Finding the pressure that gives CoCuAg2 (Pmm2) a wanted lattice parameter a

Using PBEsol in VASP, we calculate the lattice parameter a of CoCuAg2 (Pmm2) at several values of the pressure until it reaches 2.6548 Å, within 0.0030 Å. Here the available settings are 0, 3, 6, 9 and 12 GPa, and results exist for no others.

Starting at 0 GPa, the result is 2.6609 Å. As the value we have is too high, we use the fact that pressure usually shortens the lattice parameters to decide where to go next. This points to 6 GPa, for which the calculation gives 2.6308 Å. The results at 0 GPa and 6 GPa lie on either side of the target. A run at 3 GPa, between these settings, gives 2.6450 Å. The target of 2.6548 Å lies between the results for 0 GPa and 3 GPa, which are neighbouring settings, yet neither result is within the tolerance. The closer of the two is 0 GPa, with 2.6609 Å, and a straight line between the two results reaches the target at about 1.2 GPa.